## On the share of Te replaced by Se required for a given longitudinal speed of sound of CdTe (zinc blende)

The question considered here is which share of Te replaced by Se gives CdTe (zinc blende) a longitudinal speed of sound of 3.321 km/s, to within 0.020 km/s. It is answered with PET-OMAD-S calculations carried out in UPET. The set of settings at which calculations were possible is limited to 0, 25, 50, 75 and 100 %.

The starting point is 25 %, for which the calculation returns 3.235 km/s. This falls below the target. A second calculation, at 50 %, is needed to determine the direction of change, and it gives 3.311 km/s. This value meets the target of 3.321 km/s within the tolerance, so no further runs are required.